For TiO2 (I4_1/amd), which pressure gives a volume per atom of 11.575 Å³? Within 0.020 Å³ is close enough. Calculations with PBE in GPAW will tell. Bear in mind that the runs are limited to 0, 2.5, 5 and 7.5 GPa.

A first calculation at 7.5 GPa gives 11.258 Å³.

The current value is too low. It is known that pressure lowers the volume per atom. This points towards 5 GPa, which gives 11.410 Å³.

From the last two runs, a linear estimate gives roughly 2.3 GPa. The closest setting we can use is 2.5 GPa. There the value is 11.568 Å³.

This is close enough: 11.568 Å³ at 2.5 GPa. The search is over after three runs.